## Screening single layers for a chosen ionisation energy

In this exercise, the ionisation energy of 8 single layers is calculated candidate by candidate with HSE06 in Quantum ESPRESSO, until one is found at 8.916 eV within 0.100 eV. The geometries were not optimized anew: they had been relaxed beforehand with r2SCAN+D3(BJ). Earlier calculations provide the band gap for every candidate. These values are collected below.

| candidate | band gap (eV) |
|---|---|
| ZrS2 | 2.0 |
| SiP | 2.6 |
| CdCl2 | 5.2 |
| ZrNCl | 2.9 |
| BeCl2 | 7.3 |
| ScAlCl6 | 5.4 |
| MoS2 | 2.2 |
| TiS3 | 1.1 |

Among single layers, a larger band gap has mostly gone together with a higher ionisation energy in earlier results. We use this tendency to choose among the candidates.

1. We begin with ZrS2, for which the calculation gives 7.123 eV.
2. This is too low, so a crystal with a larger band gap is taken next: CdCl2, with a band gap of 5.2 eV. It gives 8.878 eV.

The result matches the target of 8.916 eV within the tolerance, so this is the crystal we were looking for.